# Volume per atom of Sn2TeS3 (P3m1) as a function of biaxial strain in the (0001) plane

The task is to find the biaxial strain in the (0001) plane at which the volume per atom of Sn2TeS3 (P3m1) reaches 25.18 Å³, within 0.07 Å³. PBE+D3(BJ) calculations in VASP 6.6.1 provide the answer. We can run calculations only at -2.4, -1.2, 0, +1.2 and +2.4 %.

Starting at 0 %, the result is 24.52 Å³. The current result is too low, and stretching a crystal usually gives it more volume. The search therefore tries +2.4 % next and obtains 25.19 Å³. This is close enough to 25.18 Å³ to meet the tolerance, so no further runs follow.